Screening crystals of three elements for a given band gap

Which of 10 crystals of three elements has a band gap of 5.091 eV, within 0.200 eV? I calculate the band gap one candidate at a time with HSE06@PBE in GPAW. Structures had been relaxed with PBEsol prior to these runs.

The mean atomic mass is already known for each candidate, as listed below.

\begin{tabular}{lrr}
\hline
candidate & structure & mean atomic mass (u) \\
\hline
GaHO2 & Pmn2\_1 & 25.68 \\
Ba4Bi2O & I4/mmm & 140.47 \\
MgZn3S4 & Pm & 43.59 \\
Na4IF3 & Pm-3m & 34.48 \\
Rb3AuGe4 & Pmmn & 92.99 \\
MgZnO2 & Ima2 & 30.42 \\
AlAgO2 & R-3m & 41.71 \\
Al5BN6 & R3 & 19.15 \\
NaSbN2 & R-3m & 43.19 \\
RbBF4 & Cmcm & 28.71 \\
\hline
\end{tabular}

For crystals of three elements, earlier results show mean atomic mass and band gap mostly moving in opposite directions: a higher mean atomic mass usually means a smaller band gap. I pick candidates accordingly.

The search begins with NaSbN2, with a band gap of 2.682 eV. Too low. I pick Al5BN6, with a lower mean atomic mass of 19.15 u, and get 5.780 eV. From a straight line through the two latest results, the target lies near a mean atomic mass of 24.50 u. GaHO2, with 25.68 u, is closest and gives 5.093 eV. It matches the target of 5.091 eV, and I stop after three runs.